Finding the biaxial strain in the (001) plane that gives GaCuSeS (Cc) the wanted volume per atom

Task: find the biaxial strain in the (001) plane at which the volume per atom of GaCuSeS (Cc) reaches 20.69 Å³, within 0.02 Å³. We answer this with PBE calculations in the unnamed plane-wave code. Only the settings -0.75, 0, +0.75 and +1.5 % can be used for the runs.

Run 1 is at 0 %. We get 20.83 Å³. With -0.75 % we get 20.69 Å³. We chose this setting because the last value was too high and stretching a crystal usually gives it more volume. This is within the tolerance, so the search ends.